A target band gap among crystals of space group Cm that contain oxygen

This search runs through 11 crystals of space group Cm that contain oxygen one by one. It stops at a band gap of 5.3 eV, within 0.1 eV. All calculations use G0W0@PBE in VASP 6.6.1. The structures were relaxed beforehand with PBE.

The mean atomic mass of all candidates is already at hand:

| candidate | mean atomic mass (u) |
|---|---|
| SiGeN2O | 29 |
| Al2SiGeO7 | 24 |
| BaSrTi2O6 | 42 |
| Na2LiC3N3O3 | 15 |
| YGa2InO6 | 44 |
| AlGa3O6 | 33 |
| In2SiGeO7 | 40 |
| ScGa2InO6 | 40 |
| NaZrTiBiO6 | 47 |
| HfIn2GeO7 | 54 |
| ZrHfPb2O6 | 78 |

Among crystals of space group Cm that contain oxygen, a higher mean atomic mass mostly goes with a smaller band gap. Earlier results show this. The choice of candidate follows it.

The opening candidate, ScGa2InO6, yields 3.3 eV. That is too low. The next candidate has a lower mean atomic mass: Al2SiGeO7, at 24 u. It gives 6.2 eV. Linear estimate for the mean atomic mass: about 29 u. Nearest remaining candidate: SiGeN2O, at 29 u. Result: 5.3 eV. This is the crystal that was looked for. The search took three runs.